## Matching a target longitudinal speed of sound within crystals of three elements

Which of 12 crystals of three elements has a longitudinal speed of sound of 3.06 km/s, within 0.10 km/s? Longitudinal speed of sound is calculated one candidate at a time with SOGGA in VASP 6.6.1. The candidates, with mean atomic mass as already known:

\begin{tabular}{lrr}
\hline
candidate & structure & mean atomic mass (u) \\
\hline
InAgSe2 & I-42d & 95.2 \\
CaCuBi & Pnma & 104.2 \\
Ti2Co3Ir3 & R-3m & 106.1 \\
GaAgSe2 & I-42d & 83.9 \\
Hg2SeS & Cm & 128.1 \\
W2S5O & I4/mmm & 68.0 \\
CaCuBi & P6\_3mc & 104.2 \\
CaCuBi & half-Heusler & 104.2 \\
AgInTe2 & I-42d & 119.5 \\
Ga6As5N & P31m & 67.2 \\
LaLuO3 & P-6m2 & 72.4 \\
Mg3BeSe4 & P-43m & 49.7 \\
\hline
\end{tabular}

Among crystals of three elements, a higher mean atomic mass has mostly gone with a lower longitudinal speed of sound in earlier results. The choice follows this. LaLuO3 first: 5.16 km/s. The result is too high, so AgInTe2 follows, its mean atomic mass higher at 119.5 u. Result 3.28 km/s. Linear estimate from the last two results: mean atomic mass about 125.0 u. Closest remaining is Hg2SeS, at 128.1 u, giving 3.08 km/s. That meets the target. The search ends with this crystal after three runs.